The goal is a crystal with a minimum direct gap of 2.63 eV, within 0.10 eV, from among 11 crystals that contain magnesium. Each candidate is computed separately using r2SCAN in VASP 6.6.1. Prior to the calculations, each structure was relaxed using PBE.

For all candidates, the mean atomic mass is known in advance. The values are as follows.

| candidate | structure | mean atomic mass (u) |
|---|---|---|
| Mg2ZnPbTe4 | R3m | 104 |
| Mg3ZnSe4 | Cm | 57 |
| Mg2Se3C2O3 | C2 | 36 |
| Mg2Pb | antifluorite | 85 |
| Mg5ZnO6 | P2/m | 24 |
| Mg2ZnHgTe4 | R3m | 103 |
| MgTi2O5 | Cmcm | 25 |
| Mg2Ga2O5 | P2_1/m | 30 |
| Mg6ZnCdO8 | C2/m | 28 |
| Mg2BeHg2Te5 | R3m | 110 |
| Mg2HfTiO6 | Fm-3m | 37 |

Earlier results for crystals that contain magnesium show that those with a higher mean atomic mass mostly have a smaller minimum direct gap. This guides the choice.

Starting with Mg2Ga2O5, the result is 3.11 eV. This is too high, so a crystal with a higher mean atomic mass is next: Mg2HfTiO6, with 37 u. It gives 1.84 eV. By a linear estimate from the last two results, the target corresponds to a mean atomic mass near 33 u. Mg2Se3C2O3, with 36 u, is the closest remaining candidate and gives 2.60 eV. The target was 2.63 eV. This crystal meets it within the tolerance, so the search stops here.